### Finding the biaxial strain in the (001) plane that gives Ni3PtSi3Ge (Pm) a wanted strain normal to the plane

Question: at what biaxial strain in the (001) plane is the strain normal to the plane of Ni3PtSi3Ge (Pm) equal to −2.37 %, within 0.30 %? Method: PBE calculations with VASP. Only the settings -2.4, -1.2, +1.2 and +2.4 % are available for runs.

The search begins at +1.2 %, which gives −1.28 %. The current value is too high. Since a crystal that is stretched in a plane usually gets thinner across it, we choose +2.4 %, and the result is −2.55 %. That is close enough to −2.37 %, so we stop. An interpolation between the runs puts exactly −2.37 % at about +2.23 %.